Among 12 crystals that contain carbon, we searched for one with a maximum zone-centre phonon frequency without LO shift of 570 cm⁻¹ to within 30 cm⁻¹. Each candidate was calculated in turn with PET-MAD-S 1.6 as implemented in UPET 0.3.1.

Earlier calculations provide the mean nearest-neighbour distance for every candidate. These values are given in the following table.

| candidate | structure | mean nearest-neighbour distance (Å) |
|---|---|---|
| Hf4CN2 | I-4m2 | 2.247 |
| GeSnC4 | P3m1 | 1.806 |
| TiWC | P3m1 | 2.113 |
| ZrHf2PC | R3m | 2.407 |
| Nb2Mo2As3C | P3m1 | 2.454 |
| Sr6CSN2 | P4/mmm | 2.687 |
| TiTaNb2C4 | P2/m | 2.207 |
| Hf2GeSnC2 | P3m1 | 2.219 |
| GaAgB4C4 | P2/m | 1.693 |
| Si2GeSnC2 | I-4m2 | 2.066 |
| Ta2NbW2C5 | R-3m | 2.197 |
| TiAlCN | R3m | 2.084 |

In earlier results for crystals that contain carbon, crystals whose mean nearest-neighbour distance is larger mostly have a lower maximum zone-centre phonon frequency without LO shift. We rely on this trend when selecting candidates.

TiWC was calculated first and gave a maximum zone-centre phonon frequency without LO shift of 671 cm⁻¹.

The value was too high. The next candidate, Hf4CN2, has a larger mean nearest-neighbour distance of 2.247 Å, and it gave 568 cm⁻¹.

It is therefore the crystal that was looked for. The search required two runs.